Which of these 10 crystals of space group R3 has an effective electron mass of 0.216 mₑ, within 0.010 mₑ? I calculate the effective electron mass one candidate at a time, with vdW-DF-cx in SIESTA 5.4.2. I relaxed all crystal structures with PBE before these calculations. I start from the band gaps calculated earlier for each candidate.

| candidate | band gap (eV) |
|---|---|
| ZnCdSn2O6 | 1.0 |
| CaZnSn2O6 | 1.9 |
| MgZnSn2O6 | 1.8 |
| Ba3Mg2ZnB3O9F3 | 4.1 |
| ScGaIn2O6 | 2.2 |
| AlGaIn2O6 | 1.9 |
| Ba3MgZn2B3O9F3 | 3.9 |
| LuGaIn2O6 | 1.8 |
| YGaIn2O6 | 1.9 |
| MgZn5O6 | 1.2 |

For crystals of space group R3, I know from earlier results that the effective electron mass is mostly larger when the band gap is larger. I pick candidates accordingly.

Starting with CaZnSn2O6: 0.243 mₑ. That is above the target. Next is MgZnSn2O6, with a smaller band gap of 1.8 eV. Result: 0.223 mₑ. So this is the one, and I stop here.